### Finding a crystal with a given transverse speed of sound among crystals that contain manganese

The aim of this search is to find which of 11 crystals that contain manganese has a transverse speed of sound of 2.160 km/s, within 0.070 km/s. The transverse speed of sound is calculated with SevenNet-l3i5 in SevenNet for one candidate at a time.

Earlier calculations provide the mean nearest-neighbour distance of each candidate, and the table below summarises them.

```
candidate             mean nearest-neighbour distance (Å)
MnFeNi3Pt3 (P4mm)                                  2.5473
MnW3B8 (Pm)                                        1.9110
MnFePt6 (Fm-3m)                                    2.7729
Mn2AlInCd2Cu2 (P4mm)                               2.7187
MnNiBi2 (P-3m1)                                    2.7499
MnCoCu3Pd3 (P-4m2)                                 2.6341
Mg2MnZnO4 (P4mm)                                   2.1317
MnCoNi3Pd3 (Pmm2)                                  2.5615
Mn6GeSn (P4/mmm)                                   2.6199
MnCoNi2 (P2/m)                                     2.4981
MnBeSe2 (P-4m2)                                    2.3587
```

Among crystals that contain manganese, earlier results show that those with a larger mean nearest-neighbour distance mostly have a lower transverse speed of sound. This trend guided the choice of candidates.

The search begins with Mn2AlInCd2Cu2, for which the calculation gives 1.817 km/s. This is too low, so a crystal with a smaller mean nearest-neighbour distance is tried next: MnCoNi3Pd3, whose mean nearest-neighbour distance is 2.5615 Å. It gives 2.659 km/s. The last two results define a straight line that reaches the target at a mean nearest-neighbour distance of about 2.6547 Å. Of the candidates not yet calculated, MnCoCu3Pd3 (2.6341 Å) is closest, and its result is 2.159 km/s. With this result the search is complete: this crystal is the one that was looked for, and it took three runs to find it.